## Finding the pressure for a target lattice parameter a in TaNbMo2S8 (P-6m2)

For TaNbMo2S8 (P-6m2), the lattice parameter a depends on the pressure. This search finds the pressure that gives a lattice parameter a of 3.2109 Å, within 0.0020 Å. The calculations are done with PBE+D3(BJ) in GPAW 26.7.0. Only the settings 0, 1, 2 and 4 GPa are available for runs.

A first calculation is made at 0 GPa. It returns 3.2256 Å.

The value so far is too high. Since pressure usually shortens the lattice parameters, the next setting is taken from the side this points to. That setting is 2 GPa. It gives 3.2051 Å.

A linear estimate from the last two runs puts the target near 1.4 GPa. The closest setting that can be used is 1 GPa. It gives 3.2151 Å.

The target of 3.2109 Å lies between the results for 1 GPa and 2 GPa. These two settings are neighbours in the available range. Neither result is within the tolerance. The closest is 1 GPa, with 3.2151 Å. A straight line between the two results reaches the target at about 1.4 GPa.